## Screening crystals that contain carbon by band gap

The task is to identify which of 8 crystals that contain carbon has a band gap within 0.10 eV of 3.68 eV, calculating the band gap with PBEsol+U in VASP for one candidate at a time. Crystal structures were taken from earlier PBEsol relaxations. The mean atomic mass of each candidate, known beforehand, is listed here.

```
candidate  structure  mean atomic mass (u)
ZnCO3           R-3c                  25.1
ZnCdC2O6         R-3                  29.8
Ti2CO           R-3m                  30.9
Ti4In2CO       P-3m1                  56.1
CaCdC2O6         R-3                  27.3
MgCdC2O6         R-3                  25.7
Gd2C            R-3m                 108.8
CdFeC2O6         R-3                  28.8
```

The search draws on a trend seen earlier for crystals that contain carbon: a higher mean atomic mass mostly comes with a smaller band gap.

The search begins with ZnCO3, which gives 3.93 eV. Since the value is above the target, the next candidate has a higher mean atomic mass: CdFeC2O6 at 28.8 u, giving 0.00 eV. That is too low, so a crystal with a lower mean atomic mass comes next: MgCdC2O6, with a mean atomic mass of 25.7 u. It gives 3.74 eV. With this result the crystal in question is found, after three runs.